A volume per atom of 26.761 Å³, within 0.400 Å³, is targeted for SiGe (zinc blende) by varying the share of Si replaced by Sn. All runs were made in Quantum ESPRESSO 7.5 with PBEsol. Runs can only be performed at the following settings: 0, 25, 50, 75 and 100 %.

The initial run was done at 25 % and yields 22.860 Å³. The value is below the target. Since a single run does not show which way to go, a second one was made at 50 %, giving 24.610 Å³. From a straight line through the two most recent results, the target should be met near 81 %. The run was made at 75 %, the nearest possible setting, giving 26.500 Å³. That lies within the tolerance, and no further runs were needed.